**Tuning the ionisation energy of CdS (zinc blende) by thickness of a film with (110) faces**

The aim here is an ionisation energy of 6.238 eV for CdS (zinc blende), accurate to 0.005 eV, and the setting to vary is the thickness of a film with (110) faces. All runs use r2SCAN in the unnamed code. The calculations are limited to a fixed set of settings, namely 6.2, 10.3, 14.4 and 18.5 Å, and no values in between are available.

A first run at 18.5 Å yields 6.252 eV. With the first run at one end of the range and its value too high, there is only one direction left to search. 10.3 Å comes next and yields 6.212 eV. Since the results at 10.3 Å and 18.5 Å bracket the target, the next run is at 14.4 Å, in between. We obtain 6.240 eV. This result is within the tolerance, so the search is finished.